### Determination of the pressure yielding a specified lattice parameter c for LaScAl2O6 (P4/mmm)

The question is at which pressure the lattice parameter c of LaScAl2O6 (P4/mmm) comes to 7.33 Å, within 0.01 Å. It was answered by calculations with PET-OMat-S using UPET 0.3.1. Only the values 0, 5, 10 and 15 GPa can be sampled in the calculations.

The search was begun at 15 GPa, where 7.28 Å was obtained.
The result up to this point was too low. This, together with the fact that pressure usually shortens the lattice parameters, led to 5 GPa being calculated next, and 7.38 Å was obtained.
A straight line through the last two runs reaches the target at about 10.0 GPa. The nearest available setting, 10 GPa, gave 7.33 Å.
This result is within the tolerance, so the search was concluded.